This section determines the biaxial strain in the (001) plane at which the in-plane stress of Al2Ga2SiO8 (C2/m) reaches 5.2 GPa, within 0.6 GPa. The question is answered by calculations with PET-MAD-S 1.6 in UPET 0.3.1. Calculations can be performed only at the following settings: -1.6, -0.8, +0.8 and +1.6 %.

The starting point is -1.6 %, which gives -5.8 GPa. It is known that more stretching needs more tensile stress. As the value at this stage is too low, the search proceeds to +0.8 %, which gives 2.6 GPa. Drawing a straight line through the two most recent runs gives an estimate of about +1.54 %. Of the available settings, +1.6 % lies nearest, and the run there gives 5.5 GPa. This agrees with the target within the tolerance, so no further calculation is required.